## Finding the biaxial strain in the (001) plane at which CuSe (Cmcm) reaches a wanted mean nearest-neighbour distance

Using Quantum ESPRESSO 7.5 with PBEsol, we search for the biaxial strain in the (001) plane at which the mean nearest-neighbour distance of CuSe (Cmcm) equals 2.311 Å, allowing 0.003 Å. Runs can be performed at -1.6, -0.8, 0, +0.8 and +1.6 %, but not at any intermediate setting.

At 0 %, the first result is 2.339 Å.
Because stretching a crystal usually moves its atoms apart, a value that is too high points toward −0.8 %. That run gives 2.325 Å.
The last two runs suggest, on a straight line, a setting of about −1.60 %. We use −1.6 % and get 2.312 Å.
This is within the tolerance, so the search ends here after three runs.